A search was made among 12 crystals that contain cadmium for a minimum direct gap of 6.2 eV, within 0.1 eV, with each candidate calculated in turn using HSE06@PBE in GPAW. The atomic positions and cell shapes were taken from an earlier relaxation with PBE. For all candidates, the mean atomic mass was available beforehand. The values are listed below.

```
candidate	mean atomic mass (u)
Zn3Cd5S8 (Cm)	63.42
MgCd2PbO4 (Amm2)	65.04
MgCdC2O6 (R-3)	25.67
Zn3CdS4 (P3m1)	54.60
CdHSCl (P6_3mc)	45.23
CdHg5S6 (C2)	108.98
MgZn2CdTe4 (Pmm2)	97.23
SrCd2P2 (P-3m1)	74.88
MgZnCdO3 (Cm)	41.68
MgCd3Te2Se2 (P3m1)	96.83
MgZnCd2O4 (Pm)	47.31
Mg2CdHgTe4 (Cm)	109.00
```

Earlier results for crystals that contain cadmium showed that those with a higher mean atomic mass mostly had a smaller minimum direct gap, and this guided the choice of candidates.

1. MgZn2CdTe4 was calculated first, and its minimum direct gap was found to be 1.9 eV.
2. As the value fell short of the target, the next candidate was MgCdC2O6, whose mean atomic mass was lower at 25.67 u. The result was 6.1 eV.

The value agreed with the target of 6.2 eV, so this crystal was taken as the one sought.